Choosing pressure to set the minimum direct gap of BN (R3m)

The aim is to find the pressure at which BN (R3m) has a minimum direct gap of 7.172 eV, to within 0.004 eV. I use DD-r2SCANH in VASP 6.6.1. Before these calculations, all structures were relaxed with r2SCAN+rVV10. Runs are available at 0, 1.5, 3 and 4.5 GPa and at no other settings.

My first run is at 0 GPa. It gives 7.255 eV. My first run used the setting at one end of the range, and its result came out too high. That leaves only settings on one side, so I ran 1.5 GPa next, which gives 7.206 eV. A straight line through the last two runs reaches the target at about 2.5 GPa. The nearest available setting is 3 GPa, which gives 7.184 eV. Drawing a straight line through the last two results puts the target near 3.8 GPa. At 4.5 GPa, the nearest setting, I obtain 7.169 eV. That is within the tolerance, so the search ends here.